Finding the share of Hf replaced by Zr that gives Hf2TeSe2S (single layer) a chosen ionisation energy

The question here is at which share of Hf replaced by Zr the ionisation energy of Hf2TeSe2S (single layer) reaches 5.558 eV, within 0.004 eV. We answer it with HSEsol calculations in VASP. These calculations use structures that were relaxed with a different method, r2SCAN. The list of possible settings is short: 0, 25, 50, 75 and 100 %. Nothing outside that list can be run.

First we try 100 %. The result is 5.570 eV.

Since the first run sat at one end of the range and its value was already too high, there is only one direction left to go. So we move to 50 %, which gives 5.528 eV.

Putting a straight line through the last two results puts the target at roughly 86 %. The closest setting is 75 %, and there we get 5.550 eV.

So the search ends without a setting that works. The results for 75 % and 100 % sit on either side of 5.558 eV, and each is outside the tolerance. Of the two, 75 % comes closest, with 5.550 eV. Drawing a straight line between them, we would reach the target at roughly 85 %.